This section determines, by PBE calculations in Quantum ESPRESSO, the strain along [001] under uniaxial stress that brings the volume per atom of Nb2AsP3 (Cm) to 16.642 Å³ within 0.010 Å³. The set of permitted settings is restricted to -2.25, -1.5, -0.75 and 0 %.

Starting at 0 %, the result is 16.707 Å³. It is known that stretching a crystal usually gives it more volume. With the present value too high, the next run uses -0.75 % and gives 16.636 Å³. The deviation from 16.642 Å³ is within the tolerance. The search is complete after two runs.